The goal is a maximum zone-centre phonon frequency without LO shift of 408.0 cm⁻¹, with a tolerance of 30.0 cm⁻¹. We go through 11 crystals of space group C2 that contain germanium one at a time and calculate the maximum zone-centre phonon frequency without LO shift with PBEsol in the unnamed plane-wave code.

For each candidate, earlier calculations supply the volume per atom, shown in the table that follows.

| candidate | volume per atom (Å³) |
|---|---|
| Si3Ge3N8 | 10.428 |
| Cd2Ge2AsP3 | 22.785 |
| HfSi5Ge6 | 22.457 |
| Ge2CO6 | 11.133 |
| Cs2Ag2SiGeO6 | 17.691 |
| Si5Ge6Pb | 22.596 |
| Rb2Ag2SiGeO6 | 16.409 |
| Ge3CO8 | 12.276 |
| Si3GeO8 | 14.697 |
| TiTaSi2Ge2 | 14.837 |
| Si2GeSnO8 | 15.348 |

Earlier results for crystals of space group C2 that contain germanium show that those with a larger volume per atom mostly have a lower maximum zone-centre phonon frequency without LO shift. This guides the choice of the next candidate.

For the first candidate, Cd2Ge2AsP3, the calculation yields a maximum zone-centre phonon frequency without LO shift of 370.2 cm⁻¹. Since the value is too low, the next choice is HfSi5Ge6, with a smaller volume per atom of 22.457 Å³. The calculation returns 387.1 cm⁻¹. This crystal matches the target of 408.0 cm⁻¹, so no further candidate is needed.